Screening crystals of space group R-3c for a given volume per atom

Which of these 12 crystals of space group R-3c has a volume per atom of 14.5 Å³, within 0.3 Å³? To find out, we calculate the volume per atom candidate by candidate, with PBE+U in VASP 6.6.1. The following table shows the mean atomic mass for all candidates, taken as known.

```
candidate,mean atomic mass (u)
CaNi2B2O7,24.3
CrBO3,22.2
SrHfCo2O6,48.0
NiCO3,23.7
Ca3NiRhO6,34.3
Sr3MnPtO6,55.4
Ba3ScFeO6,55.3
BaMnC2O6,31.2
Rb4EuCl6,64.2
BaHfFe2O6,52.4
FeBO3,22.9
CaV2B2O7,23.0
```

In earlier results for crystals of space group R-3c, crystals whose mean atomic mass is higher mostly have a volume per atom that is larger. This gives us a reasonable order in which to try the candidates.

We begin with Ba3ScFeO6, which gives 15.8 Å³.

This is too high, so we turn to a crystal with a lower mean atomic mass: BaHfFe2O6, whose mean atomic mass is 52.4 u. It gives 15.6 Å³.

The last two results give a linear estimate. The target should lie at a mean atomic mass of about 36.5 u. Among those left, Ca3NiRhO6 is closest at 34.3 u. It yields 12.2 Å³.

From a linear estimate based on the last two runs, the target should lie at a mean atomic mass near 46.5 u. The closest candidate left is SrHfCo2O6, with 48.0 u. Its result is 14.7 Å³.

That matches the target of 14.5 Å³, so this is the crystal we wanted, and the search is complete after four runs.